## Tuning the volume per atom of AlGaInP3 (Cm) by biaxial strain in the (100) plane

For AlGaInP3 (Cm), we want the biaxial strain in the (100) plane at which its volume per atom equals 22.289 Å³ within 0.050 Å³. Runs with PBEsol in VASP settle this. The settings available for the runs were -1.6, -0.8, 0, +0.8 and +1.6 %, and no others.

Our first run is at 0 %, and it comes out at 21.829 Å³. The value so far is too low. Since stretching a crystal usually gives it more volume, the next setting should lie on the side that corrects this, so we try +1.6 %, which gives 22.320 Å³. With this result inside the tolerance, we can stop the search.